TiIrO4 (Cmmm): strain along [001] under uniaxial stress required for a target density

Calculations with PBEsol in the unnamed plane-wave code determine at which strain along [001] under uniaxial stress the density of TiIrO4 (Cmmm) reaches 7.997 g/cm³ within 0.005 g/cm³. The accessible settings are limited to -2, -1, 0, +1 and +2 %.

A first run at -1 % gives 8.032 g/cm³. The value so far is too high. Since stretching a crystal usually lowers its density, the next setting is 0 %, which gives 8.007 g/cm³. Right direction, but not far enough. The next run, at +1 %, gives 7.981 g/cm³. The target of 7.997 g/cm³ falls between the results for 0 % and +1 %, two adjacent settings, and no available setting reaches it within tolerance. The closest run is 0 %, giving 8.007 g/cm³. Straight-line interpolation puts the target at roughly +0.4 %.